A screen of crystals of four elements by estimated Vickers hardness

The question here is which of 8 crystals of four elements reaches an estimated Vickers hardness of 5.09 GPa, within 0.20 GPa. Candidates are calculated one after the other with PET-OMAD-S, using UPET.

Previous calculations provide the mean nearest-neighbour distance of each candidate. They are summarised in the table below.

\begin{tabular}{lrr}
\hline
candidate & structure & mean nearest-neighbour distance (Å) \\
\hline
AlGa2As2P & Imm2 & 2.391 \\
SiGeSnN4 & Cc & 1.800 \\
In6Sb3As2P & P31m & 2.650 \\
Si4Ge4SnC & R3m & 2.274 \\
Al3In3AsP5 & P1 & 2.413 \\
Al3InBAs5 & R3m & 2.366 \\
GaB2SbAs2 & I-4m2 & 2.208 \\
AlGaInP3 & P3m1 & 2.386 \\
\hline
\end{tabular}

Among crystals of four elements, earlier results suggest that the estimated Vickers hardness mostly falls as the mean nearest-neighbour distance rises. The search uses this to choose the next candidate.

The search starts with AlGa2As2P, whose estimated Vickers hardness turns out to be 5.80 GPa. To bring the result down, the search picks a crystal with a larger mean nearest-neighbour distance: Al3In3AsP5 (2.413 Å). It gives 5.09 GPa. With this result the search is complete. It took two runs in total.